This search asks which of 12 crystals of four elements has a minimum direct gap of 1.62 eV, within 0.20 eV. We calculate the minimum direct gap with HSE06 in VASP, one candidate at a time. A prior relaxation with PBEsol provides the crystal structures for these calculations.

The mean atomic mass is available in advance for every candidate and appears in the table below.

| candidate | structure | mean atomic mass (u) |
|---|---|---|
| Ca2ZrPbO6 | Fm-3m | 47.5 |
| ZrHfN2F2 | P-4m2 | 56.0 |
| NaAl2AgTe4 | I-4 | 86.9 |
| Cd6TeSe4S | P3m1 | 95.8 |
| Cs2TiAg2S4 | P4_2/mcm | 73.1 |
| Hf2SiSnO8 | I-4m2 | 52.6 |
| BaTi2PbO6 | Amm2 | 53.6 |
| Cs2SnI5Br | I4mm | 122.1 |
| KLaHf2O6 | Amm2 | 63.1 |
| MgCd4Te3Se2 | I-4m2 | 101.5 |
| MgZnSeS | R3m | 50.2 |
| LaYAl2O6 | P-3m1 | 37.8 |

Among crystals of four elements, a higher mean atomic mass mostly goes with a smaller minimum direct gap, according to earlier results. The search uses this to pick candidates.

1. We start with Cs2SnI5Br, whose minimum direct gap comes out as 0.86 eV.
2. Since the value is too low, we move to a lower mean atomic mass and calculate MgCd4Te3Se2 (101.5 u), which yields 1.65 eV.

With this result inside the tolerance, the search is complete.